Finding the biaxial strain in the (010) plane that gives La2TiO5 (Pnma) a chosen strain normal to the plane

At which biaxial strain in the (010) plane does the strain normal to the plane of La2TiO5 (Pnma) equal -1.480 %, within 0.200 %? Calculations with SevenNet-0 in SevenNet settle it. Settings are fixed in advance. They are -2, -1, +1 and +2 %, and runs are possible at these only.

The opening run uses -2 %. It yields 1.755 %. So far the result is too high. Since a crystal that is stretched in a plane usually gets thinner across it, the search moves to +1 %. That run gives -0.813 %.

A linear estimate from the last two runs points to about +1.8 %. The closest setting that can be used is +2 %. The result there is -1.570 %. The result meets the target of -1.480 % within the tolerance. The search stops after three runs.